**Reaching a wanted mean nearest-neighbour distance in Zr4HfN5 (C2/m): a scan of the shear strain between [010] and [100]**

Using PBE in VASP 6.6.1, we search for the shear strain between [010] and [100] that gives Zr4HfN5 (C2/m) a mean nearest-neighbour distance of 2.260 Å, within 0.002 Å. At settings other than 0, +1.5, +3 and +4.5 %, no runs could be done.

Starting at 0 % gives a value of 2.269 Å. With the first run at the limit of the range and its value too high, only the settings on the far side were left to try. +3 % came next and gave 2.250 Å. A linear estimate from the last two runs puts the target at about +1.4 %, so the next run is at +1.5 %, the nearest setting available. It gives 2.261 Å. This meets the target within the tolerance, which ended the search.